The aim of this search is to find the biaxial strain in the (0001) plane at which the mean nearest-neighbour distance of HfW3C2 (P6_3/mmc) reaches 2.2787 Å, within 0.0007 Å. Each setting is checked by a calculation with PBEsol in Quantum ESPRESSO 7.5. No runs can be made between the listed settings, which are -2, -1, 0, +1 and +2 %.

The search begins at 0 %, where the calculation gives 2.2730 Å. The value obtained so far is too low. Because stretching a crystal usually moves its atoms apart, the search moves to +1 %, which gives 2.2772 Å. The last step moved the value in the right direction but not far enough, so the next run goes further, to +2 %, and gives 2.2809 Å. The settings +1 % and +2 % are neighbours among those available, and the target of 2.2787 Å lies between their results, yet neither result falls within the tolerance. The closest is +1 %, with 2.2772 Å. A straight line between the two results reaches the target at about +1.4 %.